# Selecting among films that contain tantalum by surface energy

The search asks which of 11 films that contain tantalum has a surface energy of 3.36 J/m², within 0.07 J/m². The surface energy is calculated with r2SCAN in the unnamed code, one candidate at a time.

Earlier calculations supply the mean nearest-neighbour distance of the candidates, and the table below gathers these values.

\begin{tabular}{lrrr}
\hline
candidate & crystal structure & film & mean nearest-neighbour distance (Å) \\
\hline
TaAlCu2(110) & P4/mmm & 10.1 Å & 2.542 \\
Ta2NbW5(100) & I4/mmm & 11.3 Å & 2.732 \\
TaCrO4(110) & I4\_1md & 9.3 Å & 1.901 \\
TaGe2(0001) & P6\_222 & 4.5 Å & 2.631 \\
Ta3CN2(010) & Cm & 8.9 Å & 2.133 \\
TiTaCN(11-20) & R3m & 6.1 Å & 2.048 \\
TaAl3(100) & I4/mmm & 3.8 Å & 2.666 \\
Ta8Pd(100) & I4/mmm & 19.3 Å & 2.800 \\
TaAl5Rh4(110) & P4/mmm & 8.3 Å & 2.537 \\
Ta6V7(10-11) & R-3m & 12.8 Å & 2.592 \\
LaTaSi2O8(100) & I-4m2 & 3.4 Å & 1.718 \\
\hline
\end{tabular}

Since earlier results for films that contain tantalum show that those with a larger mean nearest-neighbour distance mostly also have a higher surface energy, the mean nearest-neighbour distance served as a guide in choosing the next candidate.

1. The search begins with Ta2NbW5(100), and the calculation gives 3.20 J/m².
2. Since the value lies below the target, the search moves to a larger mean nearest-neighbour distance and takes Ta8Pd(100) (2.800 Å), which yields 3.33 J/m².

With this the search ended, since this crystal meets the target of 3.36 J/m², after two runs in total.